We search 10 crystals that contain scandium for a maximum zone-centre phonon frequency without LO shift of 586 cm⁻¹ within 10 cm⁻¹, running PBEsol in VASP 6.6.1 on one candidate after another.

Earlier calculations supply the bulk modulus for every candidate. The table collects these values.

```
candidate  structure  bulk modulus (GPa)
ScCuS2         I-42d               78.44
Sc3AlN4         C2/m              218.97
ScTiSi        P4/nmm              108.57
Sc2GaN3       I4/mmm              210.02
Sc2BiBrO4     P4/mmm              101.73
YScInN3         P3m1              186.53
ScIrSi3         I4mm              138.94
ScAlAu2      Heusler              131.80
Sc5InN6       P4/mmm              206.01
YScIn2N4        P4mm              178.98
```

For crystals that contain scandium, earlier results link a higher bulk modulus to a higher maximum zone-centre phonon frequency without LO shift in most cases, and the search follows this trend.

The first candidate is ScAlAu2, with a maximum zone-centre phonon frequency without LO shift of 238 cm⁻¹.

That is too low, so the next candidate has a higher bulk modulus: Sc3AlN4, at 218.97 GPa. It gives 665 cm⁻¹.

A linear estimate places the target at about 202.84 GPa in bulk modulus, so we run Sc5InN6, whose bulk modulus of 206.01 GPa is nearest. The result is 621 cm⁻¹.

A straight line through the last two results puts the target at a bulk modulus of about 195.70 GPa. The closest remaining candidate is YScInN3, at 186.53 GPa, and it gives 587 cm⁻¹.

The target of 586 cm⁻¹ is met by YScInN3 at 587 cm⁻¹. The search takes four runs.